**Which biaxial strain in the (110) plane gives Ba2TiSnO6 (P4/mmm) the strain normal to the plane I wanted**

The question is at which biaxial strain in the (110) plane the strain normal to the plane of Ba2TiSnO6 (P4/mmm) reaches −0.7 %, within 0.1 %. I answered it with r2SCAN calculations in VASP 6.6.1. The only settings I can do runs at are -2, -1, +1 and +2 %.

First I tried +2 %. That gives −1.3 %. The result so far is too low, and a crystal that is stretched in a plane usually gets thinner across it. That points to +1 %, and the run there gave −0.7 %. This is close enough to −0.7 %, so no further runs were needed.